Goal: find the pressure that gives NiSi2 (fluorite) a volume per atom of 13.342 Å³, to within 0.020 Å³. Each run is an RPBE calculation in GPAW 26.7.0. Calculations exist for 0, 1.5, 3 and 4.5 GPa and for no other settings.

First run: 0 GPa, giving 13.750 Å³. The current value is too high, and pressure lowers the volume per atom. We therefore try 1.5 GPa and get 13.604 Å³. A linear estimate from the last two runs points to about 4.2 GPa. We run the nearest setting, 4.5 GPa, and get 13.336 Å³. That is close enough to 13.342 Å³. The search stops after three runs.